### Search for a given maximum atomic spin moment among films that contain nickel

This entry seeks, among 13 films that contain nickel, one with a maximum atomic spin moment of 3.68 μB, within 0.10 μB. The maximum atomic spin moment is calculated for one candidate at a time with PBEsol in GPAW. From earlier calculations, the density of states near the Fermi level of every candidate is already known:

| candidate | crystal structure | film | DOS within 0.2 eV of the Fermi level (states/eV per atom) |
|---|---|---|---|
| V2Ni3Pt3Si3Ge(110) | – | 7 Å, V at the surface | 0.833 |
| CoNi2O3(10-10) | P-3m1 | 5.0 Å | 1.061 |
| Fe3NiB2(110) | Fmm2 | 5.4 Å | 0.762 |
| MnNiSb(110) | half-Heusler | 4.1 Å | 0.642 |
| Fe3Co2Ni(110) | P4/mmm | 8.0 Å | 0.723 |
| NiCu(100) | C2/m | 4.0 Å | 1.156 |
| FeCoNi(100) | I4mm | 3.7 Å | 1.178 |
| Ni3Pd(110) | Pmmm | 8.3 Å | 1.706 |
| MnFe3NiPt(110) | P4mm | 3.6 Å | 1.159 |
| Ni3Pt2(001) | C2/m | 8.3 Å | 1.627 |
| MnInNi2(110) | Heusler | 4.2 Å | 0.701 |
| MnCoNiPd(110) | Pmm2 | 8.5 Å | 0.980 |
| MnNi2Se3(001) | – | 8 Å, Ni at the surface | 0.728 |

Earlier results for films that contain nickel show that those with a higher density of states near the Fermi level mostly have a smaller maximum atomic spin moment. This guides the choice among the candidates.

Starting with V2Ni3Pt3Si3Ge(110) gives 0.96 μB. The value is below the target. A candidate with a lower density of states near the Fermi level, MnInNi2(110) at 0.701 states/eV per atom, gives 3.56 μB. With the result too low, MnNiSb(110) is chosen for its lower density of states near the Fermi level of 0.642 states/eV per atom. It returns 3.64 μB. With this result, the crystal sought has been found, and the search stops after three runs.